Crystals that contain scandium: screening by linear thermal expansion coefficient at 300 K

Among 10 crystals that contain scandium, the one with a linear thermal expansion coefficient at 300 K of 18 ×10⁻⁶/K, within 1 ×10⁻⁶/K, is sought. Candidates are calculated one after another with PBEsol, using VASP 6.6.1.

Earlier calculations give the following values of formation energy for the candidates.

| candidate | formation energy (eV/atom) |
|---|---|
| Sc6InSnC2 (Fm-3m) | -0.8056 |
| Sc2AlIn5 (I4/mmm) | -0.3534 |
| ScAl3Ir4 (Im-3m) | -0.9589 |
| ScAl3N4 (Cm) | -1.5079 |
| ScVO4 (Cmcm) | -2.9580 |
| ScPdSb (half-Heusler) | -1.0725 |
| YScN2 (R3m) | -1.6126 |
| MgScAu2 (Heusler) | -0.7663 |
| ScAl (CsCl type) | -0.4663 |
| Sc3InO (Pm-3m) | -1.5928 |

The choice was guided by a trend found in earlier results for crystals that contain scandium: where the formation energy is higher, the linear thermal expansion coefficient at 300 K is mostly larger as well.

Starting with ScAl3N4, the calculated value is 3 ×10⁻⁶/K. This result is too low, so a crystal with a higher formation energy is taken next: Sc2AlIn5, with -0.3534 eV/atom. It gives 18 ×10⁻⁶/K. Its value lies within the tolerance, and it is thus the crystal sought.